# A crystal with the wanted ionisation energy among films that contain oxygen

Target: an ionisation energy of 5.576 eV, within 0.200 eV, among 15 films that contain oxygen. Each candidate is calculated separately with PBE in Quantum ESPRESSO. The crystal structures were relaxed with r2SCAN beforehand. The table lists the band gap of each candidate, known from previous calculations.

| candidate | crystal structure | film | band gap (eV) |
|---|---|---|---|
| SiO2(0001) | P3_221 | 9.1 Å | 3.9 |
| LaCuO2(11-20) | R-3m | 5.7 Å | 1.7 |
| Sr2PdO3(001) | Immm | 6.4 Å | 0.3 |
| Nb2O5(110) | C2/m | 11.0 Å | 2.4 |
| In2O3(100) | C2/m | 17.4 Å | 0.8 |
| ZrO2(010) | P2_1/c | 7.8 Å | 2.0 |
| Y2O3(010) | Pccn | 6.1 Å | 2.8 |
| Cs2O(11-20) | R-3m | 4.1 Å | 0.8 |
| NaNO2(100) | Imm2 | 8.9 Å | 2.3 |
| PbSO3(010) | P2_1/m | 8.0 Å | 2.5 |
| ZrSeO(100) | P4/nmm | 9.1 Å | 1.1 |
| NaLaO2(11-20) | R-3m | 5.4 Å | 1.8 |
| HfSnO4(110) | I4_1md | 9.6 Å | 2.5 |
| MgZnO2(11-20) | P-6m2 | 7.0 Å | 1.4 |
| ZrSiGe2O8(010) | Cmmm | 9.6 Å | 1.9 |

Guide for the choice: in earlier results for films that contain oxygen, those with a larger band gap mostly also have a higher ionisation energy. Candidate 1 is ZrSeO(100), with an ionisation energy of 5.202 eV. The result is below the target, so the next candidate should have a larger band gap. MgZnO2(11-20) has 1.4 eV and comes out at 4.763 eV. Against the rule of thumb, MgZnO2(11-20) moved away from the target. Band gap is a guide, not the whole story. We are too low. A crystal with a larger band gap should help. NaLaO2(11-20) has 1.8 eV and gives 3.351 eV. With NaLaO2(11-20), the result moved off target despite its band gap. The search goes on. Since the result falls short of the target, we moved to a larger band gap and calculated Y2O3(010) (2.8 eV), obtaining 5.671 eV. That is the one. Finished after four runs.